Search over thickness of a film with (010) faces for a target electron affinity in Zn2SeS (Cm)

This search looks for the thickness of a film with (010) faces at which Zn2SeS (Cm) has an electron affinity of 3.342 eV, within 0.030 eV. Each run uses LDA in SIESTA. The crystal structures were relaxed with PBEsol before these calculations. Runs are available only at 3.9, 5.8, 7.8 and 9.7 Å.

Run one is at 9.7 Å and gives 3.548 eV.

The starting setting was the most extreme one available. Its value exceeded the target. Settings on the far side do not exist, so the search moved the other way. With 5.8 Å, the value is 3.323 eV. This is within the tolerance of the target, so the search stops.